I search for the thickness of a film with (111) faces that gives Rh (fcc) a mean nearest-neighbour distance of 2.637 Å (tolerance 0.002 Å), calculating with vdW-DF-C09 in SIESTA. The settings available to me are 4.4, 6.6, 8.8 and 10.9 Å, and no others.

Starting point: 4.4 Å, giving 2.622 Å. With the first run at an end of the range and its value too low, only settings on one side remain. I tried 6.6 Å and got 2.637 Å. 6.6 Å meets the target: 2.637 Å, after two runs.